At which share of Se replaced by S does the density of Cu2HgSnSe4 (I-42m) hit 6.45 g/cm³, within 0.03 g/cm³? We find out by running PBEsol calculations in GPAW. Keep in mind that the calculations can only be done at 0, 25, 50, 75 and 100 %.

The first run, at 100 %, gives 5.69 g/cm³. Too low at the very first setting, which was already at the edge of the range. So the search can only continue on one side, and 75 % is the next stop. It returns 5.93 g/cm³.

The straight line through the two most recent runs hits the target around 21 %. At 25 %, the nearest available setting, we get 6.35 g/cm³. Right direction, not enough distance. The next run is further on, at 0 %, and gives 6.52 g/cm³. Neither 0 % nor 25 % gets within the tolerance, although the target of 6.45 g/cm³ lies between their results. The closer of the two is 0 % (6.52 g/cm³). Drawing a straight line between them, the target would be reached at roughly 10 %.